The task is to find the biaxial strain in the (001) plane at which MoGe2 (I4/mmm) has a volume per atom of 15.189 Å³, to within 0.020 Å³. The volume per atom is calculated with PBEsol in CP2K 2026.2. Runs are possible at -1, -0.5, 0, +0.5 and +1 % and at no other setting.

The first run, at 0 %, gives 15.431 Å³. The value so far is too high. Since stretching a crystal usually gives it more volume, the next setting to try is -1 %, which gives 15.195 Å³. Since this value lies within the tolerance, no further run is needed.